### Finding the biaxial strain in the (0001) plane at which NbAl10W (P312) reaches a set volume per atom

This search looks for the biaxial strain in the (0001) plane at which the volume per atom of NbAl10W (P312) equals 15.73 Å³ within 0.04 Å³. Each run is an r2SCAN calculation in VASP. In this workflow I am limited to the settings 0, +1, +2 and +3 %.

My first run is at 0 % and gives 15.49 Å³. The value so far is too low. Since stretching a crystal usually gives it more volume, I moved to +2 %, which gave 15.97 Å³.

From the last two runs, a linear estimate gives roughly +1.0 %. I use +1 %, as close as the settings allow, and get 15.73 Å³. That is within the tolerance, so the search stops here.